Which of 14 crystals of three elements has a band gap of 3.977 eV, to within 0.300 eV? To answer this, the band gap is calculated candidate by candidate with HSE06@PBE, using GPAW. As a preliminary step, the crystal structures had been relaxed with PBEsol, and these structures were then used unchanged. The candidates are listed below together with their mean atomic mass, which is known beforehand.

| candidate | mean atomic mass (u) |
|---|---|
| CaSi6N8 (Imm2) | 21 |
| PbZrO3 (I4/mcm) | 69 |
| Na4H3F (P4/mmm) | 14 |
| Ga3InN4 (Amm2) | 48 |
| ZnCd2Se3 (P3m1) | 88 |
| Hf3Ge3N8 (Pm) | 62 |
| MgSiN2 (R3m) | 20 |
| CaSO4 (I4_1/a) | 23 |
| LiTaO3 (cubic perovskite) | 47 |
| Li2ZrF6 (P-31m) | 24 |
| ZnCdSe2 (Pmc2_1) | 84 |
| BaMoSe4 (I4_1/a) | 92 |
| LiTaO3 (Cmcm) | 47 |
| Li2HfO3 (C2/m) | 40 |

The choice of candidate follows a trend seen in earlier results for crystals of three elements: where the mean atomic mass is higher, the band gap is mostly smaller.

As the first candidate we take ZnCd2Se3. Its band gap comes out at 1.517 eV. Since the result lies below the target, we turn to a crystal with a lower mean atomic mass, namely Hf3Ge3N8 at 62 u. It gives 2.628 eV. By a straight line through the last two results, the target lies near a mean atomic mass of 30 u. Li2ZrF6 comes closest among the rest (24 u) and gives 9.522 eV. From the last two results on a straight line, the target lies at about 55 u in mean atomic mass. The run on Ga3InN4 (48 u) gives 1.926 eV. The straight line through the last two results hits the target near 42 u in mean atomic mass. Of the crystals left, Li2HfO3 is nearest, with 40 u. It comes out at 6.500 eV. The result is above the target, so we continue with LiTaO3 (cubic perovskite), a candidate with a higher mean atomic mass (47 u), and obtain 4.117 eV. Since the value falls inside the tolerance, the search ends here with this crystal as the one sought.